### The search for a given bulk modulus among crystals that contain oxygen

Among 10 crystals that contain oxygen, one with a bulk modulus of 149.55 GPa within 3.00 GPa is sought. Candidates are calculated one after the other with MACE-MPA-0 using MACE. Previous calculations have established the formation energy of each candidate. The table below presents these values.

| candidate | structure | formation energy (eV/atom) |
|---|---|---|
| Mg3ZnCd2O6 | P1 | -2.001 |
| Si2As3PO14 | P1 | -1.814 |
| Na2Al3AgO6 | C2/c | -2.401 |
| ZrHf2NbO8 | C222 | -3.371 |
| BaSrPb2O6 | P4/mmm | -1.800 |
| Sr4TaNbAl2O12 | I4/mmm | -3.114 |
| In2CO | P-6m2 | -0.072 |
| Na2AlGaSi4O12 | C2 | -2.754 |
| ScAl2GaO6 | P-3m1 | -2.971 |
| Al4B2O | Cm | -0.386 |

For crystals that contain oxygen, previous results suggest that the formation energy and the bulk modulus tend to move in opposite directions: those with a higher formation energy mostly have a lower bulk modulus. This serves as a guide in the present search. As the first candidate, Mg3ZnCd2O6 is calculated, yielding a bulk modulus of 95.07 GPa. The result is below the target, which points to a crystal with a lower formation energy. For ZrHf2NbO8, with a formation energy of -3.371 eV/atom, the value obtained is 147.77 GPa. The result matches the target of 149.55 GPa within the tolerance, so this crystal is identified as the one sought.